## Shear modulus target across crystals of space group Amm2 that contain arsenic

Goal: among 8 crystals of space group Amm2 that contain arsenic, find one with a shear modulus of 31.1 GPa, within 0.6 GPa. Shear modulus is calculated one candidate at a time with PBEsol in the unnamed plane-wave code. For each candidate, formation energy is already known from earlier calculations:

```
candidate    formation energy (eV/atom)
Al2In2SbAs3                       -0.23
Al4SbAs3                          -0.32
GaIn3As4                          -0.21
Al4Sb3As                          -0.18
Al4As3P                           -0.47
In4AsP3                           -0.20
Ga4AsP3                           -0.38
Al4AsP3                           -0.54
```

Earlier results on crystals of space group Amm2 that contain arsenic show a trend: where formation energy is higher, shear modulus is mostly lower. Candidates are chosen with this in mind. First candidate: Ga4AsP3. Shear modulus: 50.5 GPa. This is too high, so a crystal with a higher formation energy comes next: In4AsP3, whose formation energy is -0.20 eV/atom. It gives 30.8 GPa. Match found after two runs: this is the crystal that was sought.